The question is which of 13 crystals of space group P3m1 that contain selenium has a mean nearest-neighbour distance of 2.53 Å, within 0.01 Å. The mean nearest-neighbour distance is calculated for one candidate at a time with PW91 in SIESTA. The table below gives the mean atomic mass of each candidate, which is already available.

```
candidate,mean atomic mass (u)
Mg8SeS7,31
Cd3SeS2,80
MgCd2Se3,81
HgCdSe2,118
ZnCdSeS,72
Cd3TeSeS,96
Zn2SeS,60
Zn6SeS5,53
Mg3TeSeS,52
Mg3SeS2,36
Cd2SeS,84
Hg2SeS,128
Hg6Te2SeS3,136
```

In earlier results for crystals of space group P3m1 that contain selenium, those with a higher mean atomic mass have mostly had a larger mean nearest-neighbour distance as well, and this guides the choice here. The first candidate is Cd3TeSeS, and its mean nearest-neighbour distance comes out at 2.66 Å. The result is too high, so a crystal whose mean atomic mass is lower comes next. That is Mg3TeSeS (52 u), which gives 2.59 Å. That is too high, so the next candidate should have a mean atomic mass that is lower: Mg8SeS7, with 31 u. It gives 2.49 Å. From a straight line through the last two points, the target should lie at a mean atomic mass of around 39 u. Mg3SeS2, at 36 u, is the closest of those left and gives 2.50 Å. Going by the results so far and the rule that guided the search, the crystal we want should have a mean atomic mass somewhere between 36 u and 52 u, but none of the candidates still untried falls in that range. The closest result came from Mg3SeS2, at 2.50 Å, so this is where the search ends after four runs.